We want the pressure at which Cd5HgTe6 (C2/m) has a change in volume per atom of -10.344 %, to within 0.300 %. The runs use PBE in VASP. The available settings are 1, 2, 3 and 4 GPa. There are no runs at any other setting.

We start at 3 GPa. That gives -8.508 %. 4 GPa next, since the result is too high and a single run shows no direction. It gives -10.277 %. That is close enough to -10.344 %, within the tolerance, so the search ends after two runs.